The aim is to find, among 8 crystals that contain nitrogen, one with an effective electron mass of 0.969 mₑ (tolerance 0.030 mₑ). Candidates are calculated one by one using HSE06+D3(BJ) in the unnamed code. All structures were relaxed with r2SCAN+D3(BJ) in an earlier step, and were not relaxed again for these calculations.

For each candidate, the band gap is already known from earlier calculations and is given here.

```
candidate,structure,band gap (eV)
PtH12C12N2Cl4,P-1,1.98
NiH12C12N2Cl4,P-1,2.30
AuC2N3,Cmcm,3.15
H4C9SN2,C2/m,1.55
H3C4S2NO,P-1,1.84
AgC2N3,Cmcm,3.98
CuC2N3,Cmcm,3.44
PdH12C12N2Cl4,P-1,2.38
```

The choice was guided by earlier results for crystals that contain nitrogen: where the band gap is larger, the effective electron mass is mostly smaller. The search begins with AgC2N3, whose effective electron mass comes out at 0.413 mₑ. To bring the value up, a candidate with a smaller band gap is needed. AuC2N3, whose band gap is 3.15 eV, gives 0.269 mₑ. Contrary to the rule of thumb, AuC2N3 ended up further from the target. Evidently band gap is not all that counts. The search goes on. To bring the value up, a candidate with a smaller band gap is needed. H3C4S2NO, whose band gap is 1.84 eV, gives 0.985 mₑ. As this is close enough to the target of 0.969 mₑ, no further crystals were examined.